Target: a product of resistivity and mean free path of 19.898 ×10⁻¹⁶ Ω m² for TiFe (CsCl type), within 0.090 ×10⁻¹⁶ Ω m². The pressure is varied, and each run is calculated with PBE in Quantum ESPRESSO. Only the settings 0, 2, 4 and 8 GPa are accessible to the calculations.

The run at 8 GPa comes first and gives 18.991 ×10⁻¹⁶ Ω m².

With the value of the first run too low at the extreme setting, the search can proceed in one direction only. It continues with 4 GPa, giving 19.837 ×10⁻¹⁶ Ω m². This is within tolerance of the target, 19.898 ×10⁻¹⁶ Ω m², and the search ends after two runs.